Using VASP with PBEsol, runs at several values of the biaxial strain in the (001) plane are made until the strain normal to the plane of KNiF3 (cubic perovskite) is within 0.1 % of 0.5 %. Runs are available only at the following settings: -1.5, -0.75, +0.75 and +1.5 %.

The first run, at +1.5 %, gives −0.8 %. The value so far is too low. Since a crystal that is stretched in a plane usually gets thinner across it, the next setting to try is +0.75 %, and it gives −0.4 %. A linear estimate from the last two runs points to about −0.94 %. The run is made at −0.75 %, the nearest available setting, and yields 0.4 %. That is within the tolerance, so the search ends here.